At what pressure does the density of LiF (rock salt) reach 2.88 g/cm³ within 0.01 g/cm³? Runs with WC in GPAW settle this. Calculations are available only at 0, 2.5, 5, 7.5 and 10 GPa, so the answer must be chosen from these settings.

The search begins at 0 GPa with a value of 2.59 g/cm³.

Because pressure raises the density, a value that is too low calls for a move to 2.5 GPa. That setting gives 2.67 g/cm³.

A straight line through the two latest results gives about 9.1 GPa for the target. The nearest available setting, 10 GPa, yields 2.88 g/cm³.

This agrees with the target of 2.88 g/cm³ within the tolerance, so the search ends after three runs.